Exercise: find the biaxial strain in the (010) plane for which the density of In2Ni3Bi2 (C2/m) equals 9.62 g/cm³ to within 0.02 g/cm³. We use MACE-MPA-0, as implemented in MACE. Only the settings -2.4, -1.2, 0, +1.2 and +2.4 % are available for the calculations.

Step 1: run at 0 %. The value is 9.85 g/cm³. Physics helps here: stretching a crystal usually lowers its density. The current value is too high. So we move to +2.4 %. Its result is 9.62 g/cm³. The tolerance is met. The search took two runs.